# Selecting among films with (101) faces by work function

This section records a search among 12 films with (101) faces for one with a work function of 5.710 eV, with a tolerance of 0.080 eV. Candidates are calculated one after another with LDA using VASP 6.6.1. The table below gives the mean nearest-neighbour distance of each candidate, taken from earlier calculations.

```json
[
  {"candidate": "NiCu(101)", "crystal structure": "P4/mmm", "film": "10.0 Å", "mean nearest-neighbour distance (Å)": 2.42},
  {"candidate": "Mg2Ni(101)", "crystal structure": "I4/mcm", "film": "5.9 Å", "mean nearest-neighbour distance (Å)": 2.47},
  {"candidate": "Hf10Al2Si3(101)", "crystal structure": "–", "film": "10 Å, Al at the surface", "mean nearest-neighbour distance (Å)": 2.69},
  {"candidate": "Ni2CuRu(101)", "crystal structure": "–", "film": "8 Å, Ru at the surface", "mean nearest-neighbour distance (Å)": 2.43},
  {"candidate": "Ta2Ni(101)", "crystal structure": "I4/mcm", "film": "3.8 Å", "mean nearest-neighbour distance (Å)": 2.46},
  {"candidate": "Hf10Si3Ge2(101)", "crystal structure": "–", "film": "10 Å, Ge at the surface", "mean nearest-neighbour distance (Å)": 2.68},
  {"candidate": "AlNi2Cu(101)", "crystal structure": "–", "film": "8 Å, Al at the surface", "mean nearest-neighbour distance (Å)": 2.43},
  {"candidate": "Ni2CuAg(101)", "crystal structure": "–", "film": "8 Å, Ag at the surface", "mean nearest-neighbour distance (Å)": 2.42},
  {"candidate": "Hf2Si(101)", "crystal structure": "I4/mcm", "film": "14.0 Å", "mean nearest-neighbour distance (Å)": 2.67},
  {"candidate": "Fe2B(101)", "crystal structure": "I4/mcm", "film": "4.7 Å", "mean nearest-neighbour distance (Å)": 2.02},
  {"candidate": "CuO(101)", "crystal structure": "P4_2/mmc", "film": "7.5 Å", "mean nearest-neighbour distance (Å)": 1.84},
  {"candidate": "Hf10Ga2Si3(101)", "crystal structure": "–", "film": "10 Å, Ga at the surface", "mean nearest-neighbour distance (Å)": 2.68}
]
```

In earlier results for films with (101) faces, a smaller work function was mostly found where the mean nearest-neighbour distance was larger. This relation, limited to films with (101) faces, is used to select candidates.

The search starts with Hf10Ga2Si3(101), which gives 3.928 eV.

This is too low, so the next candidate has a smaller mean nearest-neighbour distance: Fe2B(101), with 2.02 Å. It gives 4.850 eV.

The result is below the target, which points to a crystal with a smaller mean nearest-neighbour distance. CuO(101), whose mean nearest-neighbour distance is 1.84 Å, gives 5.675 eV.

Being within the tolerance, this crystal satisfies the search, and no further candidates are examined.